For MoC (WC type), we vary the strain along [11-20] under uniaxial stress and calculate the uniaxial stress with PBEsol in the unnamed plane-wave code until it meets -4.5 GPa, within 0.8 GPa. The available runs cover -1.5, -0.75, +0.75 and +1.5 % and no other settings.

A first run at -1.5 % returns -8.9 GPa. The value so far is too low. Since more stretching needs more tensile stress, the search moves to +0.75 %, which gives 4.1 GPa. A linear estimate from the last two runs puts the target near -0.74 %. We run at -0.75 %, the closest available setting, and obtain -4.4 GPa. This value falls within the tolerance, and the search concludes.